# The biaxial strain in the (001) plane that gives CrMoN2 (Pmm2) a chosen Fermi velocity

Runs with PBE in VASP 6.6.1 search for the biaxial strain in the (001) plane that brings the Fermi velocity of CrMoN2 (Pmm2) to 3.332 ×10⁵ m/s, within 0.008 ×10⁵ m/s. Runs are possible only at -1, 0, +1 and +2 %.

The first run, at 0 %, gives 3.386 ×10⁵ m/s. Above target. A second run at -1 % is needed to see the direction, and it gives 3.444 ×10⁵ m/s. From the last two runs, a linear estimate gives roughly +0.9 %. +1 % is the nearest setting on offer, and it yields 3.335 ×10⁵ m/s. This lies within the tolerance. Done in three runs.

Listed here in chronological order are all the runs just described.

| strain (%) | mean Fermi velocity (×10⁵ m/s) |
|---|---|
| 0 | 3.386 |
| -1 | 3.444 |
| 1 | 3.335 |